Our goal is a band gap of 1.258 eV for CdHg3Br8 (P-42m), within 0.005 eV, and the setting we can change is the biaxial strain in the (001) plane. We find it by running LDA calculations in PySCF 2.15.1. The atomic positions and cell shapes come from an earlier relaxation with PBE+D3(BJ). The settings available to us are limited to -2, -1, 0, +1 and +2 %, so the search has to stay within these values.

As a starting point we choose 0 %, and the calculation gives 1.270 eV. We are too high so far. A single run does not show which way to go, so a second run at +2 % is needed. It gives 1.217 eV. Since the target is between what we found at 0 % and at +2 %, we next run at +1 %, which sits between these settings. The result is 1.247 eV. Between 0 % and +1 % there is no further setting to try, and the target of 1.258 eV falls between their results. Since neither lies within the tolerance, no setting matches. Of the two, +1 % comes closest, giving 1.247 eV. Joining the two results by a straight line, we would reach the target at about +0.5 %.